# Crystals of four elements screened for a given density

Among 11 crystals of four elements, one with a density of 4.9 g/cm³ ± 0.2 g/cm³ is to be found. LDA calculations in VASP 6.6.1 are made for one candidate at a time. The mean atomic mass is already known for each candidate and is listed below.

| candidate | mean atomic mass (u) |
|---|---|
| PtIrWMo (Pmmm) | 167 |
| HfGe2SnO8 (P-1) | 48 |
| Mg2Co3Ni3C2 (P-4m2) | 43 |
| Mg2SiGeN4 (P2_1) | 26 |
| Al2Ga2In3P7 (R3m) | 54 |
| Mg2GaAgTe4 (I-42m) | 92 |
| Zn4Si3GeP8 (P-4) | 42 |
| HfCoNiSi2 (C2/m) | 70 |
| Mg3ZnC4N8 (R-3m) | 19 |
| MgTiSnO5 (Cmc2_1) | 34 |
| Al2Ga4Sb3P3 (Pmm2) | 66 |

Previous calculations on crystals of four elements mostly show a higher density for those with a higher mean atomic mass. The search was guided accordingly.

First, HfGe2SnO8 is tried, giving 7.5 g/cm³. The value lies above the target, and a candidate with a lower mean atomic mass is taken: Mg2SiGeN4 (26 u), which gives 3.9 g/cm³. Fitting a straight line to the last two results gives a mean atomic mass of about 32 u. So MgTiSnO5 is next, at 34 u. Its result is 4.7 g/cm³. This crystal is therefore the one that was sought, and the search ends after three runs.